At what biaxial strain in the (001) plane does the in-plane stress of LiGdSO (P4/nmm) come to 0.85 GPa, within 0.20 GPa? This is settled by calculations with MACE using MACE-MPA-0. Because runs can be performed only at -1, -0.5, +0.5 and +1 %, the discussion that follows is confined to these settings.

A calculation at -0.5 % provides the starting value of -0.91 GPa. The result so far was too low, and since more stretching needs more tensile stress, the next run used +1 %, which gave 1.68 GPa. A straight line through the last two runs reaches the target at about +0.52 %, and the nearest available setting, +0.5 %, gives 0.87 GPa. The result is therefore close enough to the target, and the search concluded after three runs.